The task is to find, among 9 crystals that contain nitrogen, one with a band gap of 2.236 eV, give or take 0.090 eV. Candidates are calculated one by one with RPBE in VASP. Each structure had first been relaxed with PBE, a separate method from that used for the calculations themselves. What we do know beforehand is the mean atomic mass of every candidate, as follows.

| candidate | structure | mean atomic mass (u) |
|---|---|---|
| Li2Pt3SN8 | R-3m | 53.1 |
| AlGa2N3 | P3m1 | 34.7 |
| Fe3N | P6_322 | 45.4 |
| WMoN2 | P-6m2 | 77.0 |
| SiGe5N8 | R-3m | 35.9 |
| BeSiN2 | I-42d | 16.3 |
| YSc2In2N5 | R3m | 47.8 |
| Li2Pd2PtSN8 | C2/m | 40.4 |
| Ge2SiN4 | I-42d | 32.8 |

The choice is guided by what earlier results show for crystals that contain nitrogen: those with a higher mean atomic mass mostly have a smaller band gap.

The first candidate is Fe3N, with a band gap of 0.000 eV. Since the value is below the target, a crystal with a lower mean atomic mass comes next. BeSiN2, whose mean atomic mass is 16.3 u, yields 3.590 eV. A straight line through the last two results puts the target at a mean atomic mass of about 27.3 u. The nearest of the remaining candidates is Ge2SiN4, at 32.8 u, and it gives 2.305 eV. This crystal is the one the search set out to find.